Finding the biaxial strain in the (0001) plane that gives CdS (wurtzite) a chosen density

Calculations with Stillinger-Weber in LAMMPS seek the biaxial strain in the (0001) plane at which the density of CdS (wurtzite) equals 4.69 g/cm³, within 0.01 g/cm³. The possible settings are 0, +1, +2 and +3 %. Values between them were not calculated.

The search starts at 0 %. This gives 4.83 g/cm³. The last result was too high. In general, stretching a crystal usually lowers its density. This led to +1 % as the next setting, with a result of 4.76 g/cm³.

A linear estimate from the last two runs puts the target near +2.0 %. The closest setting is +2 %, which gives 4.69 g/cm³. The result lies within the tolerance. No further runs were needed.